## Screening crystals that contain nitrogen by minimum direct gap

The task: find one of 11 crystals that contain nitrogen whose minimum direct gap is 1.690 eV, within 0.200 eV. We calculate candidates one by one with PBEsol in ABINIT. The geometries are those relaxed with PBE, not with the method used for the values.

The mean atomic mass needs no new calculation. The table shows it for each candidate.

\begin{tabular}{lrr}
\hline
candidate & structure & mean atomic mass (u) \\
\hline
Si3N4 & I-43d & 20.04 \\
YGaN2 & P-4m2 & 46.66 \\
ScInN2 & P4/mmm & 46.95 \\
B2PN & P3m1 & 16.65 \\
Al2Ga3BN6 & P3m1 & 29.83 \\
Si3N4 & P6\_3/m & 20.04 \\
AlGa2In3N6 & P3m1 & 49.58 \\
Mg3N2O8 & P2\_1/c & 17.61 \\
InAlN2 & P4/mmm & 42.45 \\
Si2N2O & Cmc2\_1 & 20.04 \\
AlIn3N4 & Pm & 53.43 \\
\hline
\end{tabular}

Among crystals that contain nitrogen, a higher mean atomic mass mostly goes with a smaller minimum direct gap, as earlier results show. This guides our next pick.

Candidate one is Al2Ga3BN6. The calculation gives 2.628 eV.

Above the target. Next comes InAlN2, with a higher mean atomic mass of 42.45 u. It gives 2.127 eV.

This is too high. So we pick a crystal with a higher mean atomic mass: YGaN2, with 46.66 u. It gives 1.602 eV.

This crystal fits the target of 1.690 eV. We end the search here.